This section determines the biaxial strain in the (001) plane at which Li3SbO4 (I4/mmm) attains a volume per atom of 9.751 Å³, with a tolerance of 0.020 Å³. All runs use vdW-DF-cx in SIESTA. Runs are possible at 0, +0.8, +1.6 and +2.4 % and at no other setting.

A first calculation at +0.8 % gives 9.634 Å³. The value so far is too low. It is known that stretching a crystal usually gives it more volume. The next setting is therefore +2.4 %, on the side this points to. It gives 9.867 Å³. The last two runs define a straight line. It meets the target at roughly +1.60 %, so the next run is at +1.6 %. The value is 9.751 Å³. The result falls within the tolerance around the target. The search is complete after three runs.